**Search over volume per atom for a target band gap in NaI (rock salt)**

We have been determining, by calculation with PBE0 in the unnamed code, which volume per atom gives NaI (rock salt) a band gap of 5.30 eV to within 0.02 eV. Only the settings 31.865, 33.221, 33.687, 33.806, 33.899, 34.577 and 35.934 Å³ were available for runs, and no values between them have been computed.

The first run, at 33.687 Å³, gave 5.36 eV. The result lay too high. To learn which way to move, we ran a second calculation at 33.806 Å³, giving 5.35 eV. Drawing a straight line through the two most recent results puts the target near 34.401 Å³. We therefore chose 34.577 Å³, which is as close as the settings allow, and found 5.30 eV. The result matches the target of 5.30 eV within the tolerance, and with three runs made the search was finished.